### Search for the pressure that yields a specified lattice parameter a in SrLa2Sn3O9 (P-3m1)

Calculations with PBEsol, performed in SIESTA 5.4.2, are used to find the pressure that brings the lattice parameter a of SrLa2Sn3O9 (P-3m1) to 5.8470 Å within 0.0070 Å. Runs can be carried out at 0, 2.5, 5 and 10 GPa and at no other settings.

The first calculation, at 0 GPa, gives 5.9284 Å. Because pressure usually shortens the lattice parameters, and the current value is too high, the search was moved to 5 GPa. There, 5.8495 Å was obtained. Since the deviation from 5.8470 Å is within the tolerance, this setting was accepted and the search was terminated after two runs.